I looked for the pressure at which HgF (I4/mmm) has a band gap of 2.619 eV, within 0.020 eV. The runs used RS-DDH in VASP. The structures were relaxed with HSE06+D3 before these calculations. The calculations can only be done at 0, 0.5, 1 and 1.5 GPa, so those are the values to pick from.

The first run, at 0 GPa, gave 3.004 eV. The value from the first run was too high, and that run already used an extreme setting. So the search can only go one way. 1 GPa comes next and gives 2.708 eV. A linear estimate from the last two runs puts the target near 1.30 GPa. I used 1.5 GPa, the closest setting available. The result was 2.615 eV. This lies within the tolerance of the target. The search took three runs.

All runs are in the table below, first to last.

```
pressure (GPa),band gap (eV)
0,3.004
1,2.708
1.5,2.615
```